At what biaxial strain in the (100) plane does the band gap of Al7GaSb4As4 (Cm) come to 1.186 eV within 0.020 eV? I determined this with HSE06@PBE calculations in GPAW. I used structures relaxed with PBEsol as input for these calculations. The available runs cover -1.5, 0, +1.5 and +3 % and nothing in between.

At 0 % the result is 1.125 eV. The result lies below the target. I do not yet know which way to go, so I try +1.5 %, which gives 1.024 eV. The linear estimate from the last two points is -0.9 %. I take -1.5 % as the nearest available setting. It gives 1.189 eV. This lies close enough to the target of 1.186 eV, and I stopped after three runs.

For reference, here are all the runs from this entry, in the order they were made.

```
strain (%)  band gap (eV)
0                   1.125
1.5                 1.024
-1.5                1.189
```